The aim here is a mean nearest-neighbour distance of 1.9562 Å for Li7NbO6 (R3), to within 0.0009 Å, by adjusting the biaxial strain in the (11-20) plane. Each trial is a calculation with MACE-MPA-0 in MACE. The calculations can only be carried out at a fixed set of settings, namely -1, 0, +1 and +2 %.

We begin at -1 %, which gives 1.9392 Å. With the current result too low, physics offers a clear hint: stretching a crystal usually moves its atoms apart. Following that hint, the search moves to +1 %, which gives 1.9545 Å. The last step went the right way but not far enough, so the next run is at +2 %, further on. It gives 1.9568 Å. With this, the target of 1.9562 Å is met within the tolerance, and no further runs are needed.

Taken together, the runs described above look like this, listed in the order they were performed.

| strain (%) | mean nearest-neighbour distance (Å) |
|---|---|
| -1 | 1.9392 |
| 1 | 1.9545 |
| 2 | 1.9568 |